The transverse speed of sound across crystals of space group P3m1: locating a target value

For 13 crystals of space group P3m1, the transverse speed of sound is computed candidate by candidate with PET-OMat-S in UPET 0.3.1 until one reaches 5.1 km/s within 0.1 km/s. For each candidate, the volume per atom is available from earlier calculations and is given in the table below.

| candidate | volume per atom (Å³) |
|---|---|
| Cd5HgTe4Se2 | 34.32 |
| CoCuAg | 13.64 |
| GaBPN | 12.05 |
| ZrTi2CN2 | 10.72 |
| TiCuAg2 | 16.20 |
| AlNiCu | 12.44 |
| Mn2CoCuGeSn | 14.20 |
| MgCdCo2O4 | 13.42 |
| Co2NiPt | 12.35 |
| Si7PbC8 | 11.37 |
| Zn2TeSe | 26.60 |
| Si2SnC3 | 12.39 |
| TiTa3N2 | 13.23 |

Previous results for crystals of space group P3m1 establish a tendency for the transverse speed of sound to be lower where the volume per atom is larger. The search makes use of this.

The search starts with CoCuAg: 2.2 km/s. The value falls short of the target. ZrTi2CN2, whose volume per atom is smaller at 10.72 Å³, is calculated next. It gives 5.2 km/s. This is the crystal that was sought, and the search ends.